# Finding the share of Ge replaced by C at which Si5Ge6Sn (Pm) attains a chosen mean nearest-neighbour distance

This section concerns the share of Ge replaced by C needed for the mean nearest-neighbour distance of Si5Ge6Sn (Pm) to reach 2.39 Å, within a tolerance of 0.03 Å. I ran PBEsol calculations in VASP 6.6.1 at successive settings. Calculations can be carried out only at the following settings: 0, 16.7, 50, 83.3 and 100 %.

I started the search at 16.7 %, which gave 2.26 Å. The result is too low, but one point cannot show the direction of change, so I added a run at 0 %. This gave 2.41 Å. This lies within the tolerance around the target of 2.39 Å, so I ended the search after two runs. If I interpolate between the runs, I obtain about 2.2 % as the setting giving exactly 2.39 Å.